Crystals that contain molybdenum screened for a target formation energy

The goal is a formation energy of −0.869 eV/atom, within 0.040 eV/atom, and the candidates are 10 crystals that contain molybdenum. Calculations with r2SCAN in GPAW are done for one candidate at a time.

For each candidate, the mean nearest-neighbour distance has been calculated before. These values are collected in the table below.

```
candidate   structure  mean nearest-neighbour distance (Å)
TiMoSiC           R3m                               2.2451
AgMo             Cmme                               2.6869
VMoN2            P3m1                               2.1002
Mo2N             R-3m                               2.1452
TaNbMo2P4        Pmm2                               2.4876
NbMo3            R-3m                               2.7578
TaNbMoP3         Amm2                               2.4938
TiCu2Mo          P4mm                               2.6054
TiMoSi4          P2/c                               2.5041
NiPd2MoGe2      P-4m2                               2.4844
```

For crystals that contain molybdenum, earlier results indicate that the formation energy is mostly higher where the mean nearest-neighbour distance is larger. The choice of candidates follows this trend.

1. First, Mo2N is calculated, giving −0.308 eV/atom.
2. The result is above the target. We therefore move to a crystal with a smaller mean nearest-neighbour distance, namely VMoN2 (2.1002 Å), which gives −0.868 eV/atom.

This is the crystal the search was looking for.